# Ta (bcc): pressure for a specified elastic constant C44

For Ta (bcc), the pressure giving an elastic constant C44 of 38.8 GPa, within 0.6 GPa, is located through PET-OMAD-S calculations in UPET 0.3.1. Calculations can be set up at 0, 4, 8, 12 and 16 GPa and at no other settings.

The first run, at 4 GPa, gives 31.8 GPa. This is too low, and one run does not show which direction raises it. A second run at 0 GPa gives 29.5 GPa. From a straight line through the last two points, the target lies near 16.2 GPa. At 16 GPa, the nearest setting, the result is 40.0 GPa. The target lies between the results at 4 GPa and 16 GPa. The next run, at 12 GPa, gives 37.0 GPa. Look at 12 GPa and 16 GPa. No other setting lies between them. The target of 38.8 GPa falls between their results. But both results miss the tolerance. So the search ends with 16 GPa as the closest, at 40.0 GPa. Drawing a straight line between the two results gives about 14.4 GPa.